This search goes through 11 crystals that contain lithium looking for a maximum zone-centre phonon frequency without LO shift of 199 cm⁻¹ within 20 cm⁻¹. The maximum zone-centre phonon frequency without LO shift of each candidate comes from a separate PBE calculation in VASP.

Here is the bulk modulus for each candidate, as found in earlier calculations.

| candidate | structure | bulk modulus (GPa) |
|---|---|---|
| Li7Ag2N3 | R-3m | 63.30 |
| LiAg3Cl4 | C2/m | 37.57 |
| LiGaC | P6_3/mmc | 74.17 |
| LiTa2AgO6 | Cmmm | 157.66 |
| NaLiTa2O4 | P-3m1 | 158.50 |
| Li2TaNbO6 | P4/m | 147.19 |
| Li2O | antifluorite | 81.15 |
| Sr2Li2AsP | Pmm2 | 40.37 |
| LiNi3C | Pm-3m | 162.00 |
| Li2MgPbP2O8 | P-3 | 90.22 |
| Li2ClF | P4/mmm | 41.28 |

Earlier results for crystals that contain lithium show that those with a higher bulk modulus mostly have a higher maximum zone-centre phonon frequency without LO shift. This guides which candidate to try next.

1. We start with Li2TaNbO6, which gives 857 cm⁻¹.
2. We need to come down, so we try Sr2Li2AsP, whose bulk modulus of 40.37 GPa is lower. The calculation gives 410 cm⁻¹.
3. Too high, so we pick a candidate with a lower bulk modulus. LiAg3Cl4 has 37.57 GPa and gives 206 cm⁻¹.

The result lies within the tolerance, which makes this crystal the answer.